Search among crystals that contain phosphorus for a crystal with a given maximum zone-centre phonon frequency without LO shift

Using VASP with PBEsol, I determine which of 16 crystals that contain phosphorus has a maximum zone-centre phonon frequency without LO shift of 452.21 cm⁻¹, to within 20.00 cm⁻¹, by calculating one candidate after another.

For each candidate the bulk modulus is available from earlier calculations and is listed here.

| candidate | bulk modulus (GPa) |
|---|---|
| Ga6Sb2AsP3 (P3m1) | 67 |
| Al3GaAs2P2 (Pm) | 78 |
| Al4P3N (P-43m) | 104 |
| Zn2InPN4 (I-4) | 175 |
| In4AsP3 (R3m) | 64 |
| GaIn2AsP2 (Imm2) | 68 |
| Al4GaAs2P3 (R3m) | 80 |
| AlGaSbP (Pmm2) | 66 |
| GaP (WC type) | 85 |
| Al4Sb2AsP (Pmm2) | 64 |
| GaIn2Sb2P (Imm2) | 52 |
| Al6Sb2AsP3 (P3m1) | 70 |
| Al2GaSb2P (Cm) | 62 |
| Al4PN3 (P3m1) | 151 |
| YNi2P2 (I4/mmm) | 162 |
| K2AuP (Cmcm) | 25 |

Earlier results for crystals that contain phosphorus show that those with a higher bulk modulus mostly have a higher maximum zone-centre phonon frequency without LO shift. I use this to guide the choice of the next candidate.

The first candidate is AlGaSbP, which gives 395.60 cm⁻¹. With the result below the target, I go to a higher bulk modulus and calculate Al4GaAs2P3 (80 GPa). It gives 450.81 cm⁻¹. With this crystal the target is met, and I end the search after two runs.